## Change in volume per atom among point defects in crystals that contain zinc

Target: change in volume per atom of -0.8 %, tolerance 0.2 %, among 12 point defects in crystals that contain zinc. Change in volume per atom is computed per candidate, using rigid-ion Morse in LAMMPS. Distance to the site's neighbours of the candidates, from earlier calculations:

| candidate | crystal structure | defect | mean distance to neighbours (Å) |
|---|---|---|---|
| Zn2SiO4 | I-42d | Sn-doped, cell of 28 atoms | 1.906 |
| MgZn5O6 | R3 | Mn-doped, cell of 24 atoms | 2.065 |
| Mg3ZnGe2O8 | R-3m | Si-doped, cell of 28 atoms | 1.635 |
| Mg3Zn5O8 | Amm2 | 10% Ni | 1.976 |
| Mg3ZnSn2O8 | R-3m | Ge-doped, cell of 28 atoms | 1.734 |
| ZnGeO3 | Pnma | Si-doped, cell of 40 atoms | 1.843 |
| ZnSi2SnO7 | C2 | Ge-doped, cell of 33 atoms | 1.720 |
| Zn2GeSnO6 | R3 | Si-doped, cell of 40 atoms | 1.864 |
| MgZn4O5 | C2/m | Ni-doped, cell of 30 atoms | 2.092 |
| ZnSiO3 | R-3 | 12.5% Sn | 1.995 |
| Zn3CoO4 | Pm | Mg-doped, cell of 32 atoms | 1.986 |
| Zn2SiSnO6 | P2_1/c | Ge-doped, cell of 40 atoms | 1.886 |

For point defects in crystals that contain zinc, a larger distance to the site's neighbours has mostly gone with a larger change in volume per atom in earlier results. That trend steers the selection.

Starting with Ge-doped Zn2SiSnO6, the change in volume per atom comes out as 1.0 %. This is too high, so a crystal with a smaller distance to the site's neighbours comes next: Ge-doped Mg3ZnSn2O8, whose distance to the site's neighbours is 1.734 Å. It gives -2.4 %. Straight-line estimate for distance to the site's neighbours: 1.806 Å. Of the remaining crystals, Si-doped ZnGeO3 (1.843 Å) comes closest. Result -0.9 %. This crystal meets the target within tolerance. The search stops here.